The aim is to find, among 11 point defects in crystals that contain tantalum, one with a change in volume per atom of -1.036 %, within 0.200 %. Candidates are calculated one after another with rev-vdW-DF2 in VASP. Earlier calculations give the distance to the site's neighbours for each candidate, as listed below.

| candidate | crystal structure | defect | mean distance to neighbours (Å) |
|---|---|---|---|
| TaMoTeSe3 | P3m1 | 16.7% Sb | 2.968 |
| HfTaTe4 | P2/m | 25% I | 2.926 |
| TaMoSeS3 | P3m1 | Cl-doped, cell of 24 atoms | 2.556 |
| TaMoTe2S2 | P-6m2 | Sb-doped, cell of 24 atoms | 2.653 |
| ZrHfTa2Se8 | P2/m | 12.5% As | 2.630 |
| Ti2TaMoSe8 | Pmm2 | Mn-doped, cell of 24 atoms | 2.499 |
| Ta2Se | P4/nmm | W-doped, cell of 24 atoms | 3.009 |
| TaMoSe4 | P-6m2 | Sb-doped, cell of 24 atoms | 2.760 |
| HfTaSnSe6 | P3m1 | Al-doped, cell of 36 atoms | 2.574 |
| TaPtSe4 | P-3m1 | P-doped, cell of 24 atoms | 2.372 |
| TaReMo2S8 | Pmm2 | Cl-doped, cell of 24 atoms | 2.496 |

Among point defects in crystals that contain tantalum, a larger distance to the site's neighbours mostly goes with a larger change in volume per atom, according to earlier results. The search uses this as a guide.

HfTaTe4 with 25% I is calculated first. The result is 2.815 %.

That is too high, so the next candidate has a smaller distance to the site's neighbours: Mn-doped Ti2TaMoSe8, with 2.499 Å. It gives -1.377 %.

Joining the last two results by a straight line suggests a distance to the site's neighbours of about 2.534 Å. Cl-doped TaMoSeS3, at 2.556 Å, is the nearest remaining candidate and gives 0.006 %.

The search ends without a match. Based on the results so far and the rule that guided the search, the wanted crystal should have a distance to the site's neighbours between 2.499 Å and 2.556 Å. None of the untried candidates falls in that range. The closest result was that of Mn-doped Ti2TaMoSe8, at -1.377 %.